Which of 10 crystals that contain zinc has a volume per atom of 23.624 Å³, within 0.400 Å³? The volume per atom is determined for one candidate at a time with UPET using PET-MAD-S 1.6. The table below gives the mean atomic mass of each candidate, which is known beforehand.

```
candidate,structure,mean atomic mass (u)
Zn2Hg2SeS3,P3m1,88
ZnGeAsP,I2_12_12_1,61
Zn2Ge,antifluorite,68
Zn2HgTe2Se,P3m1,111
ZnRh2Ge3,Fmm2,82
ZnHg4Te5,R3m,151
MgZn3PbS5,R3m,59
MgZn2CdS4,Pm,49
MgZn3SeS3,Pm,49
ScZn2Te3Cl,P-6m2,85
```

The choice of candidates was guided by earlier results for crystals that contain zinc, in which a higher mean atomic mass is mostly accompanied by a larger volume per atom.

Calculated first, MgZn2CdS4 has a volume per atom of 21.653 Å³. Too low a result leads next to MgZn3PbS5, whose mean atomic mass of 59 u is higher, and the calculation gives 22.577 Å³. The linear estimate points to a mean atomic mass of about 70 u, and among the crystals still available Zn2Ge, at 68 u, lies closest. It gives 17.767 Å³. That Zn2Ge moves the result away from the target shows the limits of the rule of thumb, since the mean atomic mass is not all that counts. Since the target is undershot, the next candidate is Zn2HgTe2Se, whose mean atomic mass is higher at 111 u, and it returns 28.815 Å³. A straight line through the last two points indicates a mean atomic mass of about 91 u, and Zn2Hg2SeS3, whose mean atomic mass of 88 u is the nearest among the rest, returns 23.551 Å³. As this result meets the target within the tolerance, this crystal is the one being looked for, and the search was complete after five runs.